Screening films that contain manganese for a target surface energy

This search looks among 10 films that contain manganese for one whose surface energy is 2.038 J/m² within 0.080 J/m², calculating candidates one by one with PBEsol in VASP.

Earlier calculations provide the mean nearest-neighbour distance for every candidate, as summarised below.

```
candidate        crystal structure    film  mean nearest-neighbour distance (Å)
BaMn2P2(101)                I4/mmm   7.2 Å                                2.419
NdMn2Si2(100)               I4/mmm   3.9 Å                                2.468
MnAl2FeSn2(001)              P-4m2  17.9 Å                                2.555
MnAlNi2(110)               Heusler   8.1 Å                                2.426
MnNi2Sn(110)               Heusler   4.2 Å                                2.474
MnFe2Co(110)                  P4mm   7.9 Å                                2.371
MnCdTe2(11-20)                P3m1   4.5 Å                                2.672
MnFeCo(100)                   I4mm   7.0 Å                                2.382
Mn3AuPd2(010)                 Cmmm  18.1 Å                                2.682
LiMnAs(100)                 P4/nmm   7.6 Å                                2.389
```

The choice of candidates was guided by earlier results for films that contain manganese, in which a larger mean nearest-neighbour distance mostly came with a lower surface energy. For the first candidate, MnFeCo(100), the calculation gives 2.775 J/m². This is too high, so a crystal with a larger mean nearest-neighbour distance comes next: MnNi2Sn(110), whose mean nearest-neighbour distance is 2.474 Å. It gives 1.491 J/m². From the last two results, a linear estimate suggests a mean nearest-neighbour distance of about 2.435 Å. Among the remaining crystals, MnAlNi2(110) (2.426 Å) lies nearest and gives 2.021 J/m². This crystal therefore meets the target of 2.038 J/m², which completes the search after three runs.